**Search among crystals that contain bromine for a target static permittivity**

Target: a static permittivity of 8.77, within 0.10. Candidates: 8 crystals that contain bromine. Each is calculated in turn with PBEsol in VASP.

Known values of the minimum direct gap from earlier calculations are listed for all candidates.

| candidate | minimum direct gap (eV) |
|---|---|
| Na4TlBrCl4 (R-3m) | 3.837 |
| Na5Br2Cl3 (C2/m) | 4.482 |
| NaBrO3 (R3m) | 3.296 |
| Na3BrCl2 (I4/mmm) | 4.562 |
| NaAgBrCl (R3m) | 2.201 |
| Rb3I2Br (P4/mmm) | 3.533 |
| Ca2PBr (R-3m) | 1.702 |
| K2IBr (P4/mmm) | 4.007 |

The choice of candidates relies on earlier results for crystals that contain bromine. There, the static permittivity mostly falls as the minimum direct gap rises. Those with a larger minimum direct gap mostly have a lower static permittivity. First, Na5Br2Cl3 is tried. Its static permittivity is 6.39. Since the value is too low, NaBrO3 follows. Its minimum direct gap of 3.296 eV is smaller. The calculation gives 8.38. The result falls short. The search moves to a smaller minimum direct gap. The candidate is NaAgBrCl, at 2.201 eV. The result is 9.11. After three runs, the search is closed without a result. By the guiding rule and the values obtained, the wanted crystal should have a minimum direct gap between 2.201 eV and 3.296 eV. No remaining candidate has a minimum direct gap in that range. The nearest value came from NaAgBrCl, at 9.11.